Which of 9 crystals that contain magnesium has a minimum direct gap of 1.282 eV, to within 0.100 eV? Calculations with PW91 in Quantum ESPRESSO, one candidate at a time, answer this. For the structures, we used geometries relaxed with PBE.

For every candidate, the mean atomic mass is known in advance and is listed below.

| candidate | mean atomic mass (u) |
|---|---|
| Mg4CdSe5 (I-4m2) | 60.4 |
| Mg2AsI (R3m) | 62.6 |
| Mg3TeSeS (P3m1) | 51.9 |
| SrMgH4 (Cmc2_1) | 19.3 |
| Mg6Te5S (Cm) | 68.0 |
| MgZnSi2N4 (Pc) | 25.2 |
| SrMgCl4 (Cmc2_1) | 42.3 |
| MgZn3O4 (Amm2) | 35.6 |
| SrMgF4 (Cmc2_1) | 31.3 |

In earlier work on crystals that contain magnesium, the minimum direct gap has generally been smaller where the mean atomic mass is higher, so we pick candidates with that in mind. A first calculation, for SrMgH4, yields a minimum direct gap of 3.314 eV. The result is too high. Choosing a higher mean atomic mass, we take MgZn3O4, whose mean atomic mass is 35.6 u, and get 1.302 eV. That makes this the crystal we were after, and the search is complete.